The aim of this numerical experiment is to find, among 16 crystals that contain magnesium, one whose electronic permittivity is 20.22 within 0.20. The electronic permittivity is calculated with PBEsol in Quantum ESPRESSO 7.5, one candidate at a time. For each candidate, the minimum direct gap is already known from previous calculations, as the table shows.

<table>
<tr><th>candidate</th><th>structure</th><th>minimum direct gap (eV)</th></tr>
<tr><td>MgZnO2</td><td>Pmmn</td><td>2.9</td></tr>
<tr><td>MgZnO2</td><td>I4_1/amd</td><td>3.2</td></tr>
<tr><td>MgF2</td><td>P6_222</td><td>6.6</td></tr>
<tr><td>Mg4TeSe3</td><td>P-43m</td><td>2.0</td></tr>
<tr><td>MgBe2N2</td><td>P-3m1</td><td>5.1</td></tr>
<tr><td>MgZrInIr</td><td>F-43m</td><td>1.3</td></tr>
<tr><td>MgSe</td><td>rock salt</td><td>2.5</td></tr>
<tr><td>MgAl2GeN4</td><td>I-4</td><td>3.0</td></tr>
<tr><td>MgO</td><td>zinc blende</td><td>3.5</td></tr>
<tr><td>Mg3CdF8</td><td>Cmmm</td><td>5.2</td></tr>
<tr><td>Mg5ZnO6</td><td>Cmmm</td><td>3.8</td></tr>
<tr><td>MgZn2S3</td><td>P3m1</td><td>2.3</td></tr>
<tr><td>La2MgS4</td><td>spinel</td><td>1.6</td></tr>
<tr><td>Mg2SiGeN4</td><td>I-4</td><td>3.5</td></tr>
<tr><td>Mg4Te2SeS</td><td>P-42m</td><td>1.8</td></tr>
<tr><td>MgZn2Cd3S6</td><td>P3m1</td><td>1.3</td></tr>
</table>

Since earlier results for crystals that contain magnesium show a lower electronic permittivity mostly accompanying a larger minimum direct gap, this relation serves as a guide in the search.

The first candidate is La2MgS4, for which the electronic permittivity comes out as 5.51. Since the result lies below the target, we turn to a crystal with a smaller minimum direct gap, namely MgZrInIr at 1.3 eV. It gives 20.35. Since the value falls inside the tolerance, the search ends here with this crystal as the one sought.